For GaAs (zinc blende) we are looking for the strain along [111] under uniaxial stress that gives a volume per atom of 23.135 Å³, with a tolerance of 0.030 Å³. The calculations use PET-OMat-S+D3(BJ) in UPET 0.3.1. The settings we can run are 0, +1.2, +2.4 and +3.6 %, and those are the only ones available to us.

Starting at 0 %, we get 22.968 Å³. Here the physics tells us where to go: stretching a crystal usually gives it more volume. Our value is too low, so we step to +1.2 % and get 23.140 Å³.

This result is close enough to the target of 23.135 Å³, which ends the search. If we interpolate between the runs, we would hit exactly 23.135 Å³ at about +1.17 %.